NbWS4 (single layer): which biaxial strain in its plane gives a mean nearest-neighbour distance of 2.416 Å, to within 0.001 Å? Calculations with PBEsol in CP2K 2026.2 should answer this. Calculations are limited to the settings 0, +0.8, +1.6 and +2.4 %.

At +2.4 % the result is 2.432 Å. The result is too high, and stretching a crystal usually moves its atoms apart. Moved to +0.8 % accordingly, which gives 2.422 Å. Drawing a straight line through the last two points puts the target near -0.16 %. The closest setting on offer is 0 %. Result: 2.417 Å. That meets the target of 2.416 Å within tolerance. No further runs needed.